### Notes on biaxial strain in the (001) plane and the target density of states near the Fermi level of TiCd (P4/nmm)

Target: a density of states near the Fermi level of 0.740 states/eV per atom for TiCd (P4/nmm), within 0.007 states/eV per atom. To get there, the biaxial strain in the (001) plane is changed and each run is calculated in VASP 6.6.1 with rev-vdW-DF2. The available settings are 0, +1, +2 and +3 %, and no others can be run.

Beginning with 0 %, the value comes out at 0.657 states/eV per atom. First run used the outermost setting, and the value was too low. That leaves settings on one side only. Next: +1 %, which gives 0.692 states/eV per atom. A straight line through the last two runs reaches the target at about +2.4 %. The nearest available setting is +2 %, which gives 0.742 states/eV per atom. This meets the target of 0.740 states/eV per atom. Search ends.

Below are the runs, in the order they were done.

```
strain (%)  DOS within 0.2 eV of the Fermi level (states/eV per atom)
0                                                               0.657
1                                                               0.692
2                                                               0.742
```